Calculations with PBEsol, carried out in VASP, are used to find the pressure at which LiCoO2 (R-3m) has a lattice parameter c of 13.38 Å, to within 0.03 Å. At settings other than 0, 5, 10 and 15 GPa, no runs could be done.

The first run, at 0 GPa, gives 13.80 Å. It is known that pressure usually shortens the lattice parameters. With the current value too high, the search therefore moves to 10 GPa, where the result is 13.39 Å. The deviation from the target is now within the tolerance, and the search is concluded.